### Finding the strain along [001] under uniaxial stress that gives Sc2AlN3 (I4/mmm) a chosen transverse speed of sound

The question is which strain along [001] under uniaxial stress brings the transverse speed of sound of Sc2AlN3 (I4/mmm) to 6.18 km/s, within 0.01 km/s. Runs with PBEsol in Quantum ESPRESSO are used to find it. Runs could be carried out at 0, +1.5, +3 and +4.5 % and at no other setting.

At 0 %, the result is 6.27 km/s. The first run was made at an extreme setting. Its result was too high. This left only the settings on one side as candidates. The next choice was +1.5 %, which gave 6.23 km/s. A straight line through the last two runs reaches the target at about +3.4 %. The nearest available setting is +3 %, which gives 6.18 km/s. The result meets the target of 6.18 km/s within the tolerance. No further run is needed, and the search ends after three runs.

For reference, the following table gathers the runs in their original order.

| strain (%) | transverse speed of sound (km/s) |
|---|---|
| 0 | 6.27 |
| 1.5 | 6.23 |
| 3 | 6.18 |